The maximum zone-centre phonon frequency without LO shift of WSeS (single layer) should come to 415 cm⁻¹, within 1 cm⁻¹. Runs with PBEsol in VASP 6.6.1 search for the biaxial strain in its plane that gives it. Runs are possible only at -1.6, -0.8, 0, +0.8 and +1.6 %.

The first run, at -1.6 %, gives 425 cm⁻¹.
Because the first run already sits at the end of the available range and its result is too high, the search continues on the one remaining side with 0 %, which yields 419 cm⁻¹.
A straight line through the two latest runs hits the target at about +1.07 %. At +0.8 %, the nearest available setting, the result is 415 cm⁻¹.
That is close enough to the target of 415 cm⁻¹, and the search stops after three runs.